Finding the share of Na replaced by Ag that gives NaLiS (half-Heusler) its wanted bulk modulus

This search asks at which share of Na replaced by Ag NaLiS (half-Heusler) reaches a bulk modulus of 35.8 GPa, within 0.8 GPa. GPAW with PBE supplies the values. The available runs use 0, 25, 50, 75 and 100 %, and nothing lies in between.

We start at 50 % and obtain 42.2 GPa. We need a second point, because the value is too high and one run does not show the way. At 100 % we get 52.8 GPa. A linear estimate gives about 20 %. Since 25 % is the nearest available setting, we run it and get 37.6 GPa. The direction is right, the step too small. At 0 %, further along, we obtain 33.6 GPa. Neither 0 % nor 25 % reaches the target within the tolerance, although their results lie on either side of 35.8 GPa, and no setting exists between them. The search therefore reports 25 %, the closer of the two, with 37.6 GPa. Connecting the two results by a straight line gives about 14 % for the target.

All runs from the steps above appear in the table below, in the sequence in which they take place.

```
share replaced (%)  bulk modulus (GPa)
50                                42.2
100                               52.8
25                                37.6
0                                 33.6
```